For GaIn3SbP3 (R3m), the biaxial strain in the (0001) plane is changed until the mean nearest-neighbour distance is 2.474 Å, within 0.001 Å. All runs are done with PET-OMAD-S in UPET. Only the values -1.5, -1, -0.5 and 0 % can be sampled in the calculations.

At 0 %, the first run gives 2.489 Å.

The value is too high at this point. We moved to -1 %, since stretching a crystal usually moves its atoms apart. The new value is 2.480 Å.

A straight line through the last two runs reaches the target at about -1.67 %. The nearest available setting is -1.5 %, which gives 2.475 Å.

With 2.475 Å at -1.5 %, the target of 2.474 Å is met. In total, three runs were made.